# Finding the biaxial strain in the (001) plane that gives SiGeO4 (P-42_1m) a set band gap

Target: a band gap of 2.78 eV for SiGeO4 (P-42_1m), within 0.02 eV. Calculations with PBEsol in GPAW 26.7.0 search over biaxial strain in the (001) plane. Only the settings -0.8, 0, +0.8 and +1.6 % are available for runs.

The first run, at -0.8 %, gives 2.93 eV. The first run used the extreme setting and gave a value that is too high, so only settings on one side remain. The next is +0.8 %, which gives 2.74 eV. One side of the target is at -0.8 %, the other at +0.8 %. The run at 0 %, between them, gives 2.83 eV. No setting meets the target of 2.78 eV. It lies between the results of the neighbouring settings 0 % and +0.8 %, but neither is within tolerance. The closest is +0.8 %, at 2.74 eV. A straight line between the two results reaches the target at about +0.44 %.